For GaAs (wurtzite), the minimum direct gap depends on thickness of a film with (10-10) faces. The aim is a value of 0.71 eV, within 0.03 eV. The calculations are done with PBEsol in GPAW. The geometries were not relaxed in this step. They had been relaxed with PBE before. The settings at which a calculation may be performed are restricted to 7, 10.5, 14 and 17.5 Å.

At 17.5 Å, the first run yields 0.59 eV. The first run used a setting at one end of the range. Its result was too low. Only settings on one side remain. The next run uses 10.5 Å. It gives 0.88 eV. One result is above the target, the other below. They come from 10.5 Å and 17.5 Å. The next run is at 14 Å, and it yields 0.70 eV. This is within the tolerance. The search ends here.